The task was to find the pressure at which the lattice parameter c of Ge2BiSb3Te8 (Cm) reached 7.490 Å, within 0.009 Å. This was determined with r2SCAN calculations in VASP 6.6.1. Runs were possible only at 0, 1, 2, 3 and 4 GPa.

The first run, at 4 GPa, gave 7.306 Å. The last result was too low. The next setting, 2 GPa, was chosen on the side indicated by the fact that pressure usually shortens the lattice parameters. It gave 7.398 Å. A straight line through the last two runs reached the target at about 0.0 GPa. The nearest available setting was 0 GPa, which gave 7.493 Å. That value lay within the tolerance, and the search was closed.